Our candidates are 12 crystals of space group R3m that contain phosphorus. The goal is an elastic constant C11 of 79.6 GPa, within 2.0 GPa. Each calculation uses MACE-MPA-0 in MACE 0.3.16 and covers one crystal.

We already know the mean nearest-neighbour distance of each candidate from earlier calculations:

| candidate | mean nearest-neighbour distance (Å) |
|---|---|
| Al2In5As5P2 | 2.562 |
| Al2In3P5 | 2.471 |
| Ga2In3As2P3 | 2.535 |
| AlGa2In2P5 | 2.422 |
| Al4AsP3 | 2.387 |
| Ga4InP5 | 2.400 |
| Al4AsP2N | 2.219 |
| Al3Ga5As4P4 | 2.419 |
| Ga7As3PN3 | 2.158 |
| AlIn4As3P2 | 2.563 |
| In4SbP2N | 2.457 |
| Ga2In2Sb3P | 2.662 |

To choose, we use what earlier results show for crystals of space group R3m that contain phosphorus. Those with a larger mean nearest-neighbour distance mostly have a lower elastic constant C11.

1. Our first calculation is for Al2In5As5P2. It gives 101.9 GPa.
2. That is too high. So next we pick a crystal with a larger mean nearest-neighbour distance: Ga2In2Sb3P, at 2.662 Å. It gives 80.3 GPa.

The search is over after two runs: this crystal is the one we were looking for.